For AlB5N6 (Cm), we search for the biaxial strain in the (001) plane that gives a density of 3.33 g/cm³, with a tolerance of 0.01 g/cm³. The calculations use MACE-MPA-0 in MACE. Calculations are limited to this set: 0, +0.8, +1.6 and +2.4 %.

At +0.8 %, our first calculation gives 3.41 g/cm³. We know that stretching a crystal usually lowers its density. With the current value too high, that points towards +1.6 %, and the run there gives 3.37 g/cm³. Fitting a straight line to the last two points gives about +2.40 %. The closest setting we can use is +2.4 %, with a result of 3.33 g/cm³. This is within the tolerance of the target, so the search stops here.